At which biaxial strain in the (0001) plane does the band gap of HfS2 (CdI2 type) reach 0.761 eV, within 0.020 eV? Calculations with LDA in Elk answer this. Before these calculations, all structures had been relaxed with PBE+D3(BJ). The available settings are limited to -3, -1.5, 0, +1.5 and +3 %.

Starting at +3 % gives a value of 0.839 eV.

The starting setting lay at the limit of the range, and its value exceeded the target. All remaining candidates lay on one side of it. +1.5 % was tried next and gave 0.760 eV.

This lies within the tolerance of the target, so the search ends.